# Screening crystals that contain mercury for a wanted maximum zone-centre phonon frequency without LO shift

Using SevenNet with SevenNet-0, candidates among 9 crystals that contain mercury are calculated one by one until one has a maximum zone-centre phonon frequency without LO shift of 466 cm⁻¹, within 20 cm⁻¹.

Earlier calculations give the bulk modulus of each candidate:

| candidate | bulk modulus (GPa) |
|---|---|
| CaHgC2O6 (R-3) | 76 |
| MgHgO2 (R-3m) | 98 |
| Cd3HgSeS3 (P3m1) | 48 |
| ZnHg2PbTe4 (Pmm2) | 32 |
| ZnBeHg2Te4 (Pmm2) | 40 |
| Zn2HgTe2Se (P3m1) | 41 |
| Cd7HgS8 (Cm) | 51 |
| Be3HgS4 (P3m1) | 68 |
| Ca2Hg3Si (R-3m) | 43 |

Choice of candidate uses a trend from earlier results: among crystals that contain mercury, those with a higher bulk modulus mostly have a higher maximum zone-centre phonon frequency without LO shift.

First candidate: Ca2Hg3Si, with a maximum zone-centre phonon frequency without LO shift of 183 cm⁻¹. The result is below target. Next comes Cd7HgS8, whose bulk modulus is higher at 51 GPa, and it gives 276 cm⁻¹. By a straight-line estimate the target lies at a bulk modulus of about 67 GPa. Next is Be3HgS4 (68 GPa), the closest left: 636 cm⁻¹. After three runs, still no crystal found. Target: 466 cm⁻¹. Going by the results and the search rule, the bulk modulus of the wanted crystal should lie between 51 GPa and 68 GPa. None of the remaining candidates lies there. The nearest result was that of Be3HgS4, 636 cm⁻¹.